Among 12 crystals of space group I4/m, we are looking for one whose band gap is 0.7 eV, to within 0.1 eV. Each candidate is calculated in turn with PBEsol in VASP.

Earlier calculations provide the formation energy of every candidate, as listed here.

| candidate | formation energy (eV/atom) |
|---|---|
| Lu2AlBiO6 | -2.4666 |
| Sr2ZnTeO6 | -2.1211 |
| Pb5TeS4 | -0.4818 |
| ZrSnPb2O6 | -2.0469 |
| CuPb2TeO6 | -1.0403 |
| La2ScRuO6 | -2.9019 |
| Sr2SnPbO6 | -2.0648 |
| ThAl4C4 | -0.2338 |
| Au4Mo | 0.2505 |
| ScCd4 | -0.1257 |
| Sr2ScVO6 | -3.0878 |
| Ba2HfPbO6 | -2.6732 |

Among crystals of space group I4/m, a higher formation energy usually goes with a smaller band gap, according to earlier results. This helps us decide which candidate to try next.

The first candidate is Ba2HfPbO6, and its band gap comes out at 2.2 eV. The value lies above the target, so we turn to Pb5TeS4, whose formation energy of -0.4818 eV/atom is higher. It comes out at 0.2 eV. From a straight line through the previous two results, the target should sit at a formation energy near -1.0296 eV/atom. The best match left is CuPb2TeO6, whose formation energy is -1.0403 eV/atom, and it gives 0.3 eV. That is too low, so next we take a crystal with a lower formation energy: ZrSnPb2O6, whose formation energy is -2.0469 eV/atom. It gives 2.2 eV. So the search ends without a match. Going by the results so far and the rule that guided the search, the crystal we want should have a formation energy between -2.0469 eV/atom and -1.0403 eV/atom, but none of the untried candidates falls in that range. The closest result was that of CuPb2TeO6, at 0.3 eV.